For NaTiSi2O6 (C2/c), the uniaxial stress is to be brought to 0.96 GPa, within 0.20 GPa, by choice of strain along [100] under uniaxial stress. Each run is a calculation with MACE-MPA-0 in MACE 0.3.16. Admissible settings: -1.5, -0.75, +0.75 and +1.5 %. No intermediate values can be computed.

A first calculation at -1.5 % returns -2.27 GPa. The current result is too low. It is known that more stretching needs more tensile stress. The search therefore moves to -0.75 %, which yields -1.14 GPa. Fitting a straight line to the last two runs gives roughly +0.64 %. The closest setting is +0.75 %, where the value is 1.01 GPa. The deviation from the target 0.96 GPa is within the tolerance. The search ends here.